Setting the pressure to obtain a target volume per atom for Li4Cd2GeSnS8 (Pm)

In this exercise we ask at which pressure the volume per atom of Li4Cd2GeSnS8 (Pm) reaches 22.28 Å³, within 0.05 Å³. We answer the question with MACE-MPA-0 calculations in MACE. Only 0, 0.5, 1 and 2 GPa are available as settings for the runs, and any answer must be chosen from among them.

We begin with a run at 0 GPa, which gives 22.69 Å³. Our current result is too high, and we know that pressure lowers the volume per atom. This tells us which side of the range to search, and the next run, with 1 GPa, gives 22.11 Å³. The linear estimate based on the last two runs is about 0.71 GPa. Since 0.5 GPa is the nearest setting we have, we run there and find 22.38 Å³. At this point the search stops without success: the settings 0.5 GPa and 1 GPa are adjacent, their results bracket the target of 22.28 Å³, and both lie outside the tolerance. The nearest result belongs to 0.5 GPa and is 22.38 Å³. A straight line through the two points crosses the target near 0.69 GPa.